## Crystals of space group P-3m1: matching a target mean nearest-neighbour distance

The task is to find which of 12 crystals of space group P-3m1 has a mean nearest-neighbour distance of 2.912 Å, within 0.030 Å. The mean nearest-neighbour distance is calculated for one candidate at a time, with PBEsol in Quantum ESPRESSO. The table below gives the known mean atomic mass of each candidate.

| candidate | mean atomic mass (u) |
|---|---|
| La2Se3 | 103 |
| Na2PdC2 | 35 |
| CoNi2Si6 | 38 |
| GeSn2Se3 | 91 |
| Sr2CaTe3 | 100 |
| CuMo2 | 85 |
| CaZn2N2 | 40 |
| Mg3As2 | 45 |
| TaNbC2 | 74 |
| SrSi2Pb2 | 112 |
| Zr3HfRu2N6 | 62 |
| ZrHf2CN2 | 81 |

The candidates are crystals of space group P-3m1. For such crystals of space group P-3m1, earlier results link a higher mean atomic mass with a larger mean nearest-neighbour distance in most cases. The choice relies on this link. The opening candidate is Zr3HfRu2N6, with a result of 2.168 Å. This lies below the target. The search moves to a higher mean atomic mass. The candidate is SrSi2Pb2 (112 u), and it gives 2.897 Å. The match is found. The search ends here, after two runs.